Which pressure brings the minimum direct gap of MgZnO2 (P3m1) to 3.72 eV, within 0.01 eV? Calculations with HSE06@PBE in GPAW can answer this. The geometries used here come from an earlier relaxation with PBEsol. No settings other than 0, 2.5, 5 and 10 GPa can be used for the runs.

At 0 GPa, the calculation gives 3.59 eV. Since the starting point was an extreme setting and the result was too low, the search can only move in one direction. The next candidate is 2.5 GPa, and it yields 3.66 eV. A straight line through the last two runs reaches the target at about 4.6 GPa. The nearest available setting is 5 GPa, which gave 3.72 eV. The result is within the tolerance, which ends the search after three runs.